# Finding the biaxial strain in the (010) plane that gives LaScS3 (Pnma) the wanted density

At which biaxial strain in the (010) plane does the density of LaScS3 (Pnma) reach 4.080 g/cm³, within 0.005 g/cm³? I ran PET-MAD-S 1.6 calculations in UPET 0.3.1 to find out. For this check, the available settings are -2.25, -1.5, -0.75 and 0 %, so the answer has to come from one of those.

Starting at 0 % gives 4.045 g/cm³. The value so far is too low. Since stretching a crystal usually lowers its density, the next run goes to -1.5 %, which gives 4.117 g/cm³.

A straight line through the last two runs reaches the target at about -0.73 %. The nearest available setting is -0.75 %, which gives 4.080 g/cm³. Close enough to the target of 4.080 g/cm³. Done after three runs.